We want the biaxial strain in the (0001) plane that brings the in-plane stress of ZrTiS4 (P-3m1) to 2.10 GPa, to within 0.40 GPa. Calculations with PBE+D3(BJ) in GPAW 26.7.0 are used to find it. Calculations are available only at the following settings: -2.4, -1.2, +1.2 and +2.4 %.

Our first setting is -1.2 %. The result is -2.16 GPa.
So far the result is too low, and more stretching needs more tensile stress. The search therefore moves to +2.4 %, on the side that corrects this, and obtains 3.62 GPa.
A linear estimate based on the last two runs points to about +1.5 %. At +1.2 %, the closest setting available, we obtain 1.87 GPa.
The result is within the tolerance, which ends the search.